The question is which of 10 crystals that contain lead has a band gap of 2.271 eV, within 0.030 eV. We calculate the band gap one candidate at a time, with rVV10 in Quantum ESPRESSO. Earlier calculations give the formation energy of each candidate, as listed below.

| candidate | structure | formation energy (eV/atom) |
|---|---|---|
| SnPbTeC | R3m | 0.738 |
| PbBr2 | R-3m | -1.173 |
| HgPbS2 | P3m1 | -0.289 |
| SiPbBi2 | R3m | 0.348 |
| PbTe | rock salt | -0.409 |
| SiPbP2 | R3m | 0.063 |
| LaPbPI2 | P-6m2 | -0.690 |
| ScPbPI2 | P-6m2 | -0.681 |
| GePbTeC | R3m | 0.692 |
| Si3Ge2PbC2 | P3m1 | 0.235 |

Earlier results for crystals that contain lead show that those with a higher formation energy mostly have a smaller band gap, and this guides the choice.

The search begins with HgPbS2, whose band gap turns out to be 0.506 eV. We are below the target, so we move to a lower formation energy and take PbBr2 (-1.173 eV/atom). The result is 2.251 eV. So this is the crystal in question, and no further candidates need to be checked.